**A screen of single layers by electron affinity**

Which of 14 single layers has an electron affinity of 5.51 eV, within 0.08 eV? The electron affinity is calculated for one candidate at a time. The calculations use r2SCAN in VASP 6.6.1. Before these calculations, the structures were relaxed. The method for that step was PBE+D3(BJ). Each candidate's band gap comes from an earlier calculation. The table gathers these values.

| candidate | band gap (eV) |
|---|---|
| WMoO4 | 1.250 |
| Ga4Te2SeS | 1.779 |
| InAgI4 | 1.006 |
| WMoSe4 | 1.648 |
| ZrSnS4 | 0.580 |
| Hf3TiS8 | 0.963 |
| Sb2Te3 | 0.964 |
| WS2 | 2.047 |
| MgIBr | 4.305 |
| Bi2Te2Se | 1.202 |
| GaS | 2.873 |
| MgIn2Se4 | 1.272 |
| CdMoTeO6 | 3.547 |
| GeS2 | 1.868 |

Among single layers, a larger band gap mostly goes with a smaller electron affinity. Earlier results show this. We use it to pick the next candidate.

1. First comes Bi2Te2Se. Its result is 4.38 eV.
2. The value falls short. So the search moves to a smaller band gap. Next is ZrSnS4, with 0.580 eV. It yields 6.28 eV.
3. A straight line through the last two results puts the target at a band gap of about 0.832 eV. Among the crystals left, Hf3TiS8 comes nearest, at 0.963 eV. It gives 5.54 eV.

This crystal meets the target of 5.51 eV. The search is complete.